# Crystals of three elements with a prescribed band gap

Search among 11 crystals of three elements for a band gap of 1.61 eV, within 0.06 eV. Each candidate is calculated separately with RPBE, using GPAW. The table gives the mean nearest-neighbour distance of the candidates, taken from earlier calculations.

| candidate | structure | mean nearest-neighbour distance (Å) |
|---|---|---|
| AgAu2Sn | F-43m | 2.985 |
| HfPtSi | half-Heusler | 2.659 |
| InAlN2 | P3m1 | 1.982 |
| ScAlN2 | P3m1 | 1.968 |
| AgHgO | half-Heusler | 2.602 |
| GeSiC2 | P4/mmm | 2.130 |
| MgZn3Te4 | P-43m | 2.732 |
| TiPb2O6 | C222 | 1.938 |
| Ru4Si3Pb | R3 | 2.474 |
| TaSiC2 | P3m1 | 1.983 |
| SiGe3O8 | Pmmm | 1.878 |

Within crystals of three elements, earlier results show that candidates with a larger mean nearest-neighbour distance mostly have a smaller band gap. The next candidate is chosen accordingly.

We start with AgAu2Sn. The result is 0.00 eV.

Too low, so a smaller mean nearest-neighbour distance is chosen: Ru4Si3Pb, at 2.474 Å. Result: 0.00 eV.

The last result is too low, so the next candidate has a smaller mean nearest-neighbour distance: SiGe3O8, with 1.878 Å. It gives 1.61 eV.

This is the crystal that was looked for. The search took three runs.